**Finding the thickness of a film with (100) faces that gives YClO (P4/nmm) the electron affinity I want**

The question is at which thickness of a film with (100) faces the electron affinity of YClO (P4/nmm) reaches 2.69 eV, within 0.03 eV, and LDA calculations in VASP 6.6.1 are used to find it. Before these calculations, all structures had been relaxed with r2SCAN. We can run the calculation at 3.9, 5.8, 7.7 and 9.7 Å and at no other setting.

The search begins at 9.7 Å, which gives 2.02 eV. The first run used the setting at the very end of the range, and its result was too low, so the search continued with the settings on the only side left, beginning with 7.7 Å. It gave 2.48 eV. The change was in the right direction, though not enough of it, so the next run continues to 5.8 Å. The result is 2.56 eV. The last step went the right way but not far enough, so the next run is further on at 3.9 Å, giving 2.67 eV. That is within the tolerance of the target, so the search stops here.